**Finding the pressure that gives SiGeP2 (P3m1) the wanted density**

Which pressure gives SiGeP2 (P3m1) a density of 2.94 g/cm³, within 0.01 g/cm³? Calculations with rVV10 in the unnamed code settle this. Only 0, 0.5, 1 and 2 GPa are available as settings for the runs.

We begin with 0 GPa, which gives 2.85 g/cm³.

With the value too low, we turn to 1 GPa, because pressure raises the density. This run gives 2.94 g/cm³.

This meets the target of 2.94 g/cm³ within the tolerance, which ends the search after two runs.